Which of 11 crystals of space group C2/c has a maximum zone-centre phonon frequency without LO shift of 542.7 cm⁻¹, within 10.0 cm⁻¹? To answer this, the maximum zone-centre phonon frequency without LO shift is calculated for one candidate at a time with PBE in the unnamed plane-wave code. Values of the volume per atom for all candidates, obtained in earlier calculations, are collected in the table below.

| candidate | volume per atom (Å³) |
|---|---|
| NaBiO2 | 16.141 |
| Cr2Br5 | 27.737 |
| InAuS3 | 23.051 |
| Cr2Cl5 | 23.071 |
| AgBiO2 | 16.448 |
| ScAlGaN3 | 9.980 |
| YScGaN3 | 12.211 |
| Ba2MnO3 | 18.181 |
| CsBiO2 | 26.258 |
| AgAsO3 | 15.857 |
| RbBiO2 | 22.915 |

Among crystals of space group C2/c, a larger volume per atom has mostly gone with a lower maximum zone-centre phonon frequency without LO shift in earlier results, and the choice of candidates is guided by this.

First, Cr2Br5 is calculated, giving a maximum zone-centre phonon frequency without LO shift of 250.9 cm⁻¹. Since the result falls short of the target, Ba2MnO3 is chosen next for its smaller volume per atom of 18.181 Å³. Its value is 538.1 cm⁻¹. This crystal matches the target within the tolerance and is the one sought.